Selecting from crystals of two elements by their bulk moduli

The aim of this search is to find which of 13 crystals of two elements has a bulk modulus of 202.31 GPa, within 10.00 GPa. The bulk modulus is calculated with PET-OMAD-S in UPET for one candidate at a time.

The volume per atom of each candidate, known from earlier calculations, is listed in the table below.

```
candidate	volume per atom (Å³)
Al3Ir (Cu3Au type)	14.3
BN (zinc blende)	5.9
CrSi2 (P6_422)	11.6
RuAs4 (P-1)	18.8
CuIr3 (Cu3Au type)	13.6
ZrS2 (Fd-3m)	22.6
WO3 (P4/nmm)	13.9
InN (wurtzite)	15.5
Si3Ge11 (R3m)	22.1
Li2Te (antifluorite)	22.3
YTe (NiAs type)	28.2
AlB2 (P6/mmm)	8.5
ZnAu (CsCl type)	15.3
```

Among crystals of two elements, earlier results show that those with a larger volume per atom mostly have a lower bulk modulus. This trend guided the choice of candidates.

The first calculation is made for Si3Ge11 and gives 69.27 GPa.

Since the result lies below the target, the next candidate should have a smaller volume per atom. This is WO3, with 13.9 Å³, and its calculation gives 172.86 GPa.

A straight line through the last two results puts the target at a volume per atom of about 11.6 Å³. Of the remaining candidates, CrSi2 comes nearest, with 11.6 Å³, and it gives 201.44 GPa.

Since this lies within the tolerance, the crystal in question is the one sought, and the search stops after three runs.